# Using share of P replaced by As to adjust the density of Al3InP4 (I-42m)

The question is this. At which share of P replaced by As does the density of Al3InP4 (I-42m) reach 3.381 g/cm³, within 0.060 g/cm³? We answer it with calculations using PBEsol in the unnamed code. The choice is restricted. Runs are possible at 0, 25, 50, 75 and 100 %, and not at values in between.

A first calculation at 50 % gives 3.722 g/cm³. Too high. Since one run gives no direction, the next run is at 100 %, and it yields 4.282 g/cm³. From the last two points, a straight line predicts the target at roughly 20 %. At 25 %, the nearest available setting, we get 3.412 g/cm³. This meets the target of 3.381 g/cm³ within the tolerance. The search took three runs.